### Crystals that contain oxygen and the search for a wanted density

Among 10 crystals that contain oxygen, we seek a density of 5.42 g/cm³, allowing a deviation of 0.10 g/cm³. Calculations with CHGNet 0.3.0 in the chgnet package proceed one candidate at a time.

Before any calculation, we have the mean atomic mass of every candidate, as follows.

| candidate | mean atomic mass (u) |
|---|---|
| Y2O3 (R-3c) | 45.2 |
| Y2TaN3O (Immm) | 59.5 |
| MgCr2O4 (spinel) | 27.5 |
| InNi2AsO6 (R3) | 40.3 |
| MgCd2O3 (Cmc2_1) | 49.5 |
| SiO2 (fluorite) | 20.0 |
| SrNbO3 (Pnma) | 45.7 |
| Sr2VInO6 (Fm-3m) | 43.7 |
| La2AlRuO6 (P4/mmm) | 50.2 |
| Ti2CdNiO6 (R3) | 36.3 |

Earlier results for crystals that contain oxygen show that those with a higher mean atomic mass mostly have a higher density. This guides the choice of candidates. We take InNi2AsO6 first and obtain a density of 6.23 g/cm³. The value lies above the target. We therefore choose Ti2CdNiO6, with a lower mean atomic mass of 36.3 u, and obtain 5.37 g/cm³. The result meets the target of 5.42 g/cm³, so this crystal is the one sought.